So, for CaSO4 (Cmcm), we're looking for the thickness of a film with (001) faces where the electron affinity comes out at 1.11 eV, within 0.02 eV. Each run is an r2SCAN calculation in GPAW. Our options for the calculation are 3.5, 7, 10.5 and 14 Å. Any answer has to be one of these.

At 14 Å, the first calculation comes out at 1.07 eV.

Because the first run used an extreme setting and undershot, every remaining candidate lies on the same side. Next up is 10.5 Å, and it comes out at 1.11 eV.

Close enough to 1.11 eV, and the search ends after two runs.